The question is which strain along [010] under uniaxial stress brings the transverse strain of Zn3Cd (Pmm2) to −0.33 %, within 0.07 %. Calculations with PBE in VASP answer it. Runs are available only at -1.6, -0.8, +0.8 and +1.6 %.

Run 1 at +1.6 % yields −0.64 %.

The last result was too low. Given that a crystal that is stretched in one direction usually shrinks across it, +0.8 % is chosen next. It yields −0.31 %. The target is −0.33 %, and this result is within tolerance. The search ends after two runs.